### Finding the pressure at which ScB2 (P6/mmm) reaches a target Fermi velocity

To find the pressure that gives ScB2 (P6/mmm) a Fermi velocity of 6.11 ×10⁵ m/s (within 0.01 ×10⁵ m/s), I ran a series of LDA calculations in SIESTA 5.4.2. Runs can be set up at 0, 3, 6 and 12 GPa, but not at any setting other than these.

Starting at 0 GPa, the calculation gives 6.07 ×10⁵ m/s. At an end of the range, the first value was too low. There is nothing further out to try, so the search steps inward to 6 GPa, where the value is 6.14 ×10⁵ m/s.

A linear estimate based on the last two runs suggests 3.4 GPa. The closest setting is 3 GPa, and the calculation there gives 6.11 ×10⁵ m/s. That counts as a match for the target, and the search is finished after three runs.